# The thickness of a film with (11-20) faces at which InBPN (P3m1) reaches a given surface energy

The question here is what thickness of a film with (11-20) faces brings the surface energy of InBPN (P3m1) to 0.755 J/m², within 0.003 J/m². Runs with r2SCAN in the unnamed plane-wave code are used to find it. Within this data set, results can only be looked up at 5.1, 6.8, 8.4 and 10.1 Å.

A first run is made at 6.8 Å. It gives 0.762 J/m².
This is too high. With one run it is not yet clear which way to go, so a second run is made at 5.1 Å. It gives 0.846 J/m².
Since the result moved away from the target, a run is made at 10.1 Å instead. It gives 0.738 J/m².
The results at 6.8 Å and 10.1 Å enclose the target. The run at 8.4 Å, between them, gives 0.755 J/m².
This meets the target of 0.755 J/m² within the tolerance. The search took four runs in total.